Using CP2K with PBEsol, I searched for the pressure at which the volume per atom of Sr2PtTeO6 (I4/m) comes to 13.82 Å³, within 0.03 Å³. The runs are limited to the following settings: 0, 2, 4 and 6 GPa.

First run at 2 GPa: 13.63 Å³.

Pressure lowers the volume per atom. Given that the value is too low, 0 GPa is the sensible next setting, and it gives 13.81 Å³.

That meets the target of 13.82 Å³ within the tolerance. The search is finished.